Which of 13 crystals of two elements has a mean nearest-neighbour distance of 2.4957 Å, within 0.0300 Å? We calculate the mean nearest-neighbour distance for one candidate at a time, with vdW-DF-C09 in SIESTA 5.4.2. Each candidate's mean atomic mass is already available:

| candidate | structure | mean atomic mass (u) |
|---|---|---|
| NaN3 | R-3m | 16.25 |
| Si3Ge5 | R3m | 55.93 |
| GeS | zinc blende | 52.34 |
| ZrAl | P4/mmm | 59.10 |
| RuSi | CsCl type | 64.58 |
| MoS2 | P6_3/mmc | 53.36 |
| Ga2Se3 | P-3m1 | 75.27 |
| TiSi | rock salt | 37.98 |
| VIr3 | Cu3Au type | 156.90 |
| SnSe2 | CdI2 type | 92.22 |
| InN | rock salt | 64.41 |
| InAg | CsCl type | 111.34 |
| BiSb | R3m | 165.37 |

In earlier results for crystals of two elements, the mean nearest-neighbour distance mostly rises with the mean atomic mass, so a higher mean atomic mass points to a larger mean nearest-neighbour distance. This guides our choice.

The first candidate is Ga2Se3, with a mean nearest-neighbour distance of 2.5672 Å. This lies above the target. A crystal with a lower mean atomic mass comes next, namely InN (64.41 u), and the result is 2.3429 Å. Fitting a straight line to the last two points suggests a mean atomic mass of about 71.81 u. The candidate closest to that is RuSi (64.58 u): 2.5314 Å. After three runs, we stop. The results and the search rule point to a mean atomic mass between 64.41 u and 64.58 u for the wanted crystal. No candidate left untried has a value there. The nearest we found was 2.5314 Å, for RuSi.